The work function of films with (111) faces and the search for a given value

Among 15 films with (111) faces, I looked for one with a work function of 4.648 eV, within 0.070 eV, calculating the work function with r2SCAN in the unnamed plane-wave code for one candidate at a time.

Earlier calculations provide the mean nearest-neighbour distance for all of the candidates, which I list here.

| candidate | crystal structure | film | mean nearest-neighbour distance (Å) |
|---|---|---|---|
| Ac3La(111) | Cu3Au type | 15.7 Å | 3.80 |
| In3Sn(111) | – | 9 Å, Sn at the surface | 3.05 |
| GdZrPt6(111) | – | 9 Å, Zr at the surface | 2.80 |
| Cu3Au(111) | Cu3Au type | 8.6 Å | 2.58 |
| Sc6In2O(111) | Fm-3m | 15.4 Å | 2.43 |
| GdScPt6(111) | – | 9 Å, Sc at the surface | 2.81 |
| NiSi2(111) | fluorite | 18.7 Å | 2.31 |
| CoSi2(111) | fluorite | 18.6 Å | 2.29 |
| Al3Sb2(111) | – | 12 Å, Sb at the surface | 2.85 |
| Rb2SbCl6(111) | Fm-3m | 17.5 Å | 2.74 |
| Th3Na(111) | Cu3Au type | 5.7 Å | 3.36 |
| Cu9Ag6Au5(111) | – | 11 Å, Ag at the surface | 2.61 |
| HfRh3(111) | Cu3Au type | 6.7 Å | 2.71 |
| Ti2Al3(111) | – | 12 Å, Ti at the surface | 2.78 |
| Ti3Au(111) | Cu3Au type | 7.0 Å | 2.83 |

The search was guided by a trend seen in earlier results for films with (111) faces, namely that a larger mean nearest-neighbour distance mostly comes with a smaller work function.

1. The first candidate was Sc6In2O(111), for which the work function came out as 3.896 eV.
2. This value is too low. A smaller mean nearest-neighbour distance was called for, so I chose CoSi2(111), at 2.29 Å, which gave 5.253 eV.
3. A straight line through the last two results puts the target at a mean nearest-neighbour distance of about 2.35 Å. Of the candidates left, NiSi2(111) comes nearest, at 2.31 Å, and it gave 4.629 eV.

This is the crystal I was looking for, so the search ends here.